## An electron affinity to order: choosing from films that contain aluminium

Which of 10 films that contain aluminium has an electron affinity of 3.0 eV, within 0.1 eV? I calculated the electron affinity with revPBE in Quantum ESPRESSO, one candidate at a time. The atomic positions and cells had been relaxed with PBE before I ran these calculations.

Earlier calculations already give the band gap of each candidate, and I have collected them in the table below.

| candidate | crystal structure | film | band gap (eV) |
|---|---|---|---|
| Al2PN(11-20) | P3m1 | 3.5 Å | 2.673 |
| AlGa2P3(010) | – | 12 Å, P at the surface | 1.265 |
| AlGa2InO6(100) | – | 12 Å, In at the surface | 2.392 |
| AlGa2SbP2(010) | – | 12 Å, Sb at the surface | 0.239 |
| AlGaO3(100) | – | 12 Å, Al at the surface | 3.095 |
| ScAlGa2O6(100) | – | 12 Å, Sc at the surface | 3.441 |
| AlBN2(11-20) | R3m | 8.6 Å | 2.516 |
| AlP(110) | – | 8 Å, P at the surface | 1.503 |
| Al2SbP(110) | – | 8 Å, Sb at the surface | 0.206 |
| AlBSbAs(11-20) | R3m | 3.9 Å | 1.305 |

Earlier results offer a useful hint for films that contain aluminium. Those with a larger band gap mostly have a smaller electron affinity, so I chose with that in mind. First up is AlGa2P3(010), with an electron affinity of 4.2 eV. The result is above the target, so I picked AlGaO3(100), whose band gap is larger at 3.095 eV. It gives 3.6 eV. The value is too high, so the next candidate has a larger band gap: ScAlGa2O6(100), at 3.441 eV, giving 2.9 eV. That value is what I was looking for, so the search ends with this crystal.